The question is which of 10 crystals of space group Amm2 has a formation energy of -0.7781 eV/atom, within 0.0700 eV/atom. We calculate the formation energy with r2SCAN in GPAW 26.7.0, one candidate at a time. Earlier calculations already give the mean nearest-neighbour distance for every candidate. These values are collected here.

```
candidate	mean nearest-neighbour distance (Å)
MgZn3O4	1.940
ZnCd3Te3S	2.643
Al3GaSb3As	2.574
Ti3Cu5IrW	2.579
Ga3AlAs4	2.458
Si7Sn	2.384
ScInN2	2.256
CdCu4HgSn2Te8	2.641
Mo2Si3Ge	2.602
TaVFe2O8	1.802
```

Earlier results for crystals of space group Amm2 show that those with a larger mean nearest-neighbour distance mostly have a higher formation energy. We use this to guide the choice of candidates.

Our first calculation was for TaVFe2O8. Its formation energy is -2.2003 eV/atom. That is too low, so the next candidate should have a larger mean nearest-neighbour distance. We chose Si7Sn, whose mean nearest-neighbour distance is 2.384 Å, and it gives 0.0830 eV/atom. A linear estimate from the two most recent results gives a mean nearest-neighbour distance of about 2.165 Å. The nearest remaining crystal is ScInN2, with 2.256 Å, and it gives -1.0124 eV/atom. After three runs, we stop here without a suitable crystal. To meet the target of -0.7781 eV/atom, the mean nearest-neighbour distance should lie between 2.256 Å and 2.384 Å, as both our results and the search rule indicate. No remaining candidate has mean nearest-neighbour distance in that interval. The closest we came was ScInN2, with -1.0124 eV/atom.